In this search, the setting that changes is the biaxial strain in the (001) plane, and the goal is a volume per atom of 5.687 Å³ for C (diamond), within 0.020 Å³. All runs use GFN1-xTB in tblite 0.8.0. Only the following settings can be computed: -1.5, 0, +1.5 and +3 %.

At 0 %, the starting point, the result is 5.566 Å³.

With the current result too low, physics offers a clear hint: stretching a crystal usually gives it more volume. Following that hint, the search moves to +1.5 %, which gives 5.693 Å³.

At +1.5 % the result is 5.693 Å³, which meets the target of 5.687 Å³. The search took two runs.

Interpolated between the runs, the point of exactly 5.687 Å³ lies near +1.43 %.